**Finding a crystal with a set band gap among crystals that contain sulfur**

The task was to find, among 11 crystals that contain sulfur, one whose band gap was 1.6 eV within 0.1 eV. Candidates were calculated one at a time with MGGAC in VASP. The geometries used here came from an earlier relaxation with r2SCAN+D3(BJ).

The known mean atomic mass of all candidates is given below.

```
candidate         mean atomic mass (u)
AlPS4 (I222)                      31.0
SiS2 (CdI2 type)                  30.7
AsS2 (C2/m)                       46.3
SO2 (Aea2)                        21.4
ZrS2 (CdI2 type)                  51.8
InS (P-6m2)                       73.4
TaMoS4 (P-6m2)                    67.5
SiSeS (P2/m)                      46.4
TiMoSe2S2 (P3m1)                  61.0
CS2 (rutile)                      25.4
GeSeS (P2/m)                      61.2
```

Among crystals that contain sulfur, earlier results had shown that the band gap was mostly smaller where the mean atomic mass was higher. We used this to pick candidates. The band gap of GeSeS, the first candidate, was 0.7 eV. Too low: the next choice was SiSeS, whose mean atomic mass was lower at 46.4 u. The result was 1.4 eV. Following a straight line through the last two points to a mean atomic mass of about 42.2 u, we chose AsS2 (46.3 u). The result was 1.6 eV. This was the crystal the search had been looking for, found after three runs.